Adjusting biaxial strain in the (0001) plane to obtain a given volume per atom for SiGe5 (P3m1)

At which biaxial strain in the (0001) plane does the volume per atom of SiGe5 (P3m1) come to 21.7 Å³, within 0.1 Å³? I settle this with PET-MAD-S 1.6 calculations in UPET. My calculations are restricted to the settings -2, -1, 0, +1 and +2 %, so I cannot evaluate any value in between.

The first run, at 0 %, gives 22.4 Å³.

The last run left the value too high. Given that stretching a crystal usually gives it more volume, the next setting should be −1 %. With it I get 22.1 Å³.

Drawing a straight line through the last two runs puts the target at roughly −2.3 %. I take −2 %, the nearest available, and get 21.7 Å³.

With this the target is met, and I close the search after three runs.